### Screening crystals of the CdI2 type for a wanted density of states near the Fermi level

Which of these 11 crystals of the CdI2 type reaches a density of states near the Fermi level of 0.533 states/eV per atom (within 0.030 states/eV per atom)? We check one candidate after another with LDA calculations in Elk 10.4.9. We relaxed the structures with PBEsol first and then ran the calculations on them.

Known mean atomic mass of the candidates:

```
candidate  mean atomic mass (u)
Ta2Nb                       152
NbMo2                        95
PtRu2                       132
Al2Ga                        41
Ag2Pt                       137
CaSi2                        32
Cu2Pt                       107
NbRe2                       155
Al2Pt                        83
BaSi2                        64
NbW2                        154
```

To choose among the candidates, we lean on earlier results for crystals of the CdI2 type. In those, a higher mean atomic mass mostly came with a higher density of states near the Fermi level. We start with PtRu2, which gives 1.024 states/eV per atom. Too high, so the next candidate should have a lower mean atomic mass. We take Al2Pt (83 u) and get 0.347 states/eV per atom. Drawing a straight line through the last two points, the target should be near a mean atomic mass of 96 u. We take NbMo2 (95 u), the nearest one left, and get 0.539 states/eV per atom. This is close enough to the target of 0.533 states/eV per atom, so the search ends with this crystal after three runs.